## Determination of the strain along [010] under uniaxial stress at which FeCoB2 (Pmn2_1) attains a specified uniaxial stress

At which strain along [010] under uniaxial stress does the uniaxial stress of FeCoB2 (Pmn2_1) come to -1.905 GPa, to within 0.400 GPa? This is answered here by CHGNet 0.3.0 calculations using the chgnet package. Runs are limited to the following settings: -3, -1.5, +1.5 and +3 %.

The initial run is carried out at -3 % and gives -3.985 GPa. A value that is too low has been obtained up to this point. Given that more stretching needs more tensile stress, the next run is made at +1.5 %. The result is 2.048 GPa. From a straight line through the two latest points, the target is expected at about -1.4 %. A run at -1.5 %, the nearest possible setting, gives -1.935 GPa. With this result inside the tolerance, the search is complete after three runs.